**Sifting through tellurium-doped crystals in pursuit of a given change in volume per atom**

The task is to find, among 14 tellurium-doped crystals, one with a change in volume per atom of 1.14 %, give or take 0.10 %. Candidates are calculated one by one with rVV10 in the unnamed code.

For each candidate, the distance to the site's neighbours has already been calculated. Those values are as follows.

```
candidate,crystal structure,defect,mean distance to neighbours (Å)
InSbS,C2/m,"Te-doped, cell of 36 atoms",2.9175
GaSe,P6_3/mmc,"Te-doped, cell of 32 atoms",2.6645
ReW3SeS7,P3m1,"Te-doped, cell of 36 atoms",2.7557
PbI2,P3m1,"Te-doped, cell of 36 atoms",3.1643
Al3Ga5Se4S4,P3m1,"Te-doped, cell of 48 atoms",2.6749
Pb3I5Br,P3m1,"Te-doped, cell of 36 atoms",3.1580
InSe,P6_3/mmc,"Te-doped, cell of 32 atoms",2.8538
BiI,C2/m,"Te-doped, cell of 24 atoms",3.0223
HfSnSe2S2,P3m1,"Te-doped, cell of 24 atoms",2.9050
GaS,R-3m,"Te-doped, cell of 52 atoms",2.6463
GeSe,Pnma,"Te-doped, cell of 32 atoms",2.8813
NbWSeS3,Cm,"Te-doped, cell of 24 atoms",2.7944
ZrMoSe4,P-6m2,"Te-doped, cell of 24 atoms",2.9169
CrCuBr4,P2/m,"Te-doped, cell of 24 atoms",2.6173
```

The choice is guided by what earlier results show for tellurium-doped crystals: those with a larger distance to the site's neighbours mostly have a smaller change in volume per atom. For Te-doped GeSe, the first crystal calculated, the change in volume per atom is 2.02 %. That is too high, so the next candidate should have a larger distance to the site's neighbours: Te-doped BiI, with 3.0223 Å. It gives -1.28 %. Joining the last two results with a straight line gives a distance to the site's neighbours of about 2.9189 Å for the target, and among the remaining crystals Te-doped InSbS (2.9175 Å) lies nearest. Its result is 1.73 %. Here the search runs out of candidates. The guiding rule and the figures gathered over three runs suggest that the crystal in question ought to have a distance to the site's neighbours between 2.9175 Å and 3.0223 Å. None of the untried crystals falls within those bounds, however. The best result remains that of Te-doped InSbS, at 1.73 %.